Exercise: which of 13 crystals of four elements has a band gap of 4.947 eV, within 0.400 eV? The band gap is calculated with G0W0@PBEsol in VASP, one candidate at a time. The atomic positions and cells had already been relaxed with PBEsol.

The mean atomic mass of each candidate is already known. It is listed below.

| candidate | mean atomic mass (u) |
|---|---|
| CaSnB2O6 (R-3) | 27.6 |
| ScAlGa2N4 (P-42m) | 33.4 |
| SiGeN2O (P2_1) | 28.9 |
| MgZnTeSe (Pmm2) | 74.1 |
| CsNaGeF6 (F-43m) | 38.1 |
| YScGaN3 (P3m1) | 40.9 |
| Zn2Cd2SeS3 (P3m1) | 66.3 |
| Al2InSbAs2 (Imm2) | 73.4 |
| ScGa2InO6 (R3) | 39.5 |
| LiMgAlF6 (P312) | 19.1 |
| ScAl2InN4 (Pm) | 33.7 |
| Zn4TeSeS2 (P3m1) | 66.5 |
| Ba2CaWS6 (I4/m) | 69.1 |

Among crystals of four elements, a higher mean atomic mass mostly goes with a smaller band gap. This is known from earlier results, and it guides our choice.

For ScAlGa2N4, the first candidate, we get 3.691 eV. The result lies below the target. So we turn to CaSnB2O6, which has a lower mean atomic mass of 27.6 u. Its value is 6.322 eV. The last two results define a straight line. On it, the target falls at a mean atomic mass of about 30.6 u. SiGeN2O comes closest, with 28.9 u, and gives 5.747 eV. The results so far and the search rule place the wanted mean atomic mass between 28.9 u and 33.4 u. None of the untried candidates has a mean atomic mass in that range. The closest result was that of SiGeN2O, at 5.747 eV. The search ends here after three runs.